## Finding the strain along [111] under uniaxial stress at which Li2O (antifluorite) attains a chosen band gap

This section concerns the strain along [111] under uniaxial stress needed for the band gap of Li2O (antifluorite) to reach 4.892 eV, within a tolerance of 0.006 eV. I ran PBEsol calculations in SIESTA 5.4.2 at successive settings. Calculations can be carried out only at the following settings: 0, +1.5, +3 and +4.5 %.

I started the search at +3 %, which gave 4.837 eV. The result is too low, but one point cannot show the direction of change, so I added a run at +4.5 %. This gave 4.763 eV. The last two runs, joined by a straight line, point to about +1.9 %. At +1.5 %, the closest available setting, I obtained 4.865 eV. This step went the right way but fell short, so the next run used 0 %. It gave 4.892 eV. This is close enough to 4.892 eV to fall within the tolerance, so no further runs were needed.